The aim is to find the pressure at which TiTaCuRu (F-43m) has a mean nearest-neighbour distance of 2.693 Å to within 0.001 Å, using PBE in Quantum ESPRESSO. Calculations can only be run at the following settings: 0, 2, 4 and 6 GPa.

We started at 0 GPa, which gives 2.702 Å. So far the result is too high, and pressure usually brings the atoms closer together. That points to 4 GPa, which gives 2.684 Å. Linearly, the target should lie near 2.0 GPa. The closest setting available is 2 GPa, and it gives 2.693 Å. Close enough to 2.693 Å, so the search is complete.